Choosing the pressure that gives Rb2SeI3Cl3 (R3m) a wanted lattice parameter c

At which pressure does the lattice parameter c of Rb2SeI3Cl3 (R3m) come to 17.27 Å, within 0.07 Å? This is answered with calculations in GPAW, using PBEsol. Calculations are available only at 0, 2, 4 and 6 GPa.

The first run is at 0 GPa. It gives 18.18 Å.

At this point the value is too high. The relevant fact is that pressure usually shortens the lattice parameters. This points to 2 GPa as the next setting. The run gives 17.47 Å.

The direction was right, but the step was too short. We go further, to 4 GPa. This gives 17.14 Å.

Settings 2 GPa and 4 GPa sit next to each other in the range. Their results bracket the target of 17.27 Å. Yet both are outside the tolerance. We report 4 GPa as the closest, with 17.14 Å. A linear estimate between them gives about 3.2 GPa.